# In search of the right strain along [0001] under uniaxial stress: the minimum direct gap of PbTiO3 (R3m)

Calculations with LDA, performed in GPAW, are used to locate the strain along [0001] under uniaxial stress at which PbTiO3 (R3m) has a minimum direct gap of 2.228 eV, within 0.010 eV. Before these calculations, the structures were relaxed with a different method, PBEsol. Calculations are available only at the following settings: -2, -1, 0, +1 and +2 %.

A first calculation at -1 % yields 2.087 eV.

Too low, then, though one run cannot tell which way to adjust. A second run at +1 % produces 2.221 eV. The value is acceptably close to 2.228 eV, and no further runs are required.